### Volume per atom of SnO2 (rutile) as a function of pressure

The task is to locate the pressure for which the volume per atom of SnO2 (rutile) equals 12.04 Å³, with a tolerance of 0.02 Å³. All runs use PBEsol in Quantum ESPRESSO. Runs can be carried out at 0, 1.5, 3 and 6 GPa, and at no other settings.

For the first run, at 0 GPa, the value obtained is 12.24 Å³. Given that pressure lowers the volume per atom, and that the present value is too high, the setting 1.5 GPa follows. Its result is 12.15 Å³. From a straight line through the latest two points, the target is expected at about 3.3 GPa. The next run therefore uses 3 GPa, the closest available setting, and yields 12.05 Å³. That value is acceptable, and the search is complete.

All calculations made in the course of the search appear in the following table, in chronological order.

| pressure (GPa) | volume per atom (Å³) |
|---|---|
| 0 | 12.24 |
| 1.5 | 12.15 |
| 3 | 12.05 |